Our goal is a volume per atom of 13.21 Å³ for Li2GaRh (F-43m), within 0.01 Å³, and the setting we can change is the share of Ga replaced by Al. We find it by running r2SCAN calculations in VASP 6.6.1. Before we look for an answer, keep in mind that calculations can only be run at a fixed set of settings, namely 0, 25, 50, 75 and 100 %.

As a starting point we choose 50 %, and the calculation gives 13.15 Å³. The result is lower than we want, but one run cannot tell us the direction to take. We therefore make a second run at 25 %, which gives 13.12 Å³. The last two runs define a straight line, and that line reaches the target near 100 %. The closest setting on offer is 100 %. It gives 13.21 Å³. This run, at 100 %, gives 13.21 Å³ and so meets the target. We are done after three runs.